We want a crystal among 14 crystals of space group Cm that contain phosphorus whose band gap is 1.14 eV to within 0.06 eV. Each candidate is calculated separately with HSE06@PBE in GPAW. The crystal structures had been relaxed with r2SCAN before these calculations.

The mean atomic mass of each candidate is known in advance and given below.

```
candidate     mean atomic mass (u)
Al2Ga3InP6                   46.98
Ga3As2P                      65.00
Al8In2As5P5                  48.75
Al4As2PN                     37.84
Al3In2As4P                   64.12
Al5GaAs2P4                   39.86
GaIn3As2P2                   78.25
B3AsP2                       28.22
Al12SbAs2P9                  36.42
Ga3AsP2                      57.67
Al5AsP4                      33.37
Al3AsP2                      36.30
Ga3InAs2P2                   66.97
Al5GaSbAs3P2                 51.09
```

Earlier results for crystals of space group Cm that contain phosphorus show that those with a higher mean atomic mass mostly have a smaller band gap. This guides the choice. We begin with Al5GaAs2P4. Its band gap comes out as 2.28 eV. The last result is above the target, so Ga3InAs2P2 follows, whose mean atomic mass of 66.97 u is higher. It yields 1.46 eV. Drawing a straight line through the last two points gives a mean atomic mass of about 77.55 u for the target. GaIn3As2P2, with 78.25 u, is the nearest remaining candidate and gives 0.85 eV. The search ends without a match. Based on the results so far and the rule guiding the search, the wanted crystal should have a mean atomic mass between 66.97 u and 78.25 u, but none of the untried candidates falls in that range. The closest result was that of GaIn3As2P2, at 0.85 eV.